The target is a formation energy of -0.4515 eV/atom (within 0.0080 eV/atom) for Ni2PdPtGe4 (Pm). Calculations with PBEsol in VASP locate the required share of Ge replaced by Si. Within this study, simulations are restricted to 0, 25, 50, 75 and 100 %.

We start at 100 % and obtain -0.6282 eV/atom. With the first run at an extreme setting falling short of the target, the search continues only toward the remaining side. At 75 %, the value is -0.5789 eV/atom. A straight line through the last two runs reaches the target near 10 %. The nearest available setting, 0 %, gives -0.4359 eV/atom. The target lies between the results at 0 % and 75 %, so 50 % is next. It gives -0.5217 eV/atom. The target lies between the results at 0 % and 50 %, so 25 % is tried next. It gives -0.4780 eV/atom. No setting meets the tolerance. The target of -0.4515 eV/atom lies between the results for the neighbouring settings 0 % and 25 %, yet neither is close enough. The closest is 0 %, with -0.4359 eV/atom. A straight line between the two results reaches the target at about 9 %.

The complete sequence of calculations is summarized in the following table, in order of execution.

```
share replaced (%)	formation energy (eV/atom)
100	-0.6282
75	-0.5789
0	-0.4359
50	-0.5217
25	-0.4780
```